Selecting one of the films with (110) faces that contain silicon by its electron affinity

The question here is which of 10 films with (110) faces that contain silicon has an electron affinity of 3.36 eV, to within 0.10 eV. I calculated the electron affinity of the candidates one after another with PBE, using ABINIT.

The band gap of every candidate is known from earlier calculations and is given in the following table.

| candidate | crystal structure | film | band gap (eV) |
|---|---|---|---|
| ZrSiO4(110) | F-43m | 8.8 Å | 0.908 |
| SiSe2(110) | I-42d | 6.3 Å | 1.821 |
| NaLiSi4N6(110) | – | 9 Å, Na at the surface | 3.072 |
| SiO2(110) | I-42d | 7.1 Å | 3.565 |
| LiSi2N3(110) | – | 9 Å, Li at the surface | 3.597 |
| SiGe(110) | zinc blende | 11.9 Å, H-capped | 1.026 |
| Si(110) | diamond | 5.8 Å, H-capped | 1.511 |
| LiCuSi4N6(110) | – | 9 Å, Cu at the surface | 2.526 |
| SiC(110) | zinc blende | 10.8 Å, H-capped | 1.821 |
| LiAgSi4N6(110) | – | 9 Å, Ag at the surface | 1.906 |

Among films with (110) faces that contain silicon, a larger band gap has in earlier calculations mostly gone together with a smaller electron affinity, and I relied on this to choose the next candidate.

My first calculation was for ZrSiO4(110), giving 4.97 eV. Since the result is above the target, the next candidate was LiCuSi4N6(110), with a larger band gap of 2.526 eV. This gave 2.73 eV. A straight line through the last two results puts the target at a band gap of about 2.071 eV. Of the remaining candidates, LiAgSi4N6(110) comes closest, at 1.906 eV, and it gave 2.78 eV. That is too low. Moving to a smaller band gap, I calculated Si(110), whose band gap is 1.511 eV, and found 3.38 eV. This agrees with 3.36 eV within the tolerance, so no further candidates needed to be examined.